Search over pressure for ZnSiN2 (R3m). Goal: mean nearest-neighbour distance = 1.7777 Å within 0.0020 Å. Runs: PBEsol, the unnamed code. Runs are available only at 0, 5, 10 and 15 GPa.

Initial setting 5 GPa, result 1.7661 Å.

Value so far is too low. Since pressure usually brings the atoms closer together, the next setting is 0 GPa, which gives 1.7771 Å.

The result is close enough to 1.7777 Å. Search ends.